Determination of the strain along [100] under uniaxial stress yielding a specified minimum direct gap for AlGa6InN8 (Cm)

The question is at which strain along [100] under uniaxial stress the minimum direct gap of AlGa6InN8 (Cm) comes to 2.179 eV, within 0.020 eV. It was answered by calculations with LAK using VASP. The geometries were taken from an earlier relaxation with PBEsol. Calculations can be performed only at the following settings: -3, -1.5, 0, +1.5 and +3 %.

The calculation at -3 %, the first of the series, gave 2.495 eV. Since the first run, at the outermost setting, gave too high a value, only one direction was left open. Accordingly, 0 % was examined next, and 2.305 eV was obtained. According to a straight line through the two latest results, the target lies at about +2.0 %. At +1.5 %, the nearest possible setting, 2.191 eV was obtained. This lies within the tolerance, and the search was ended after three runs.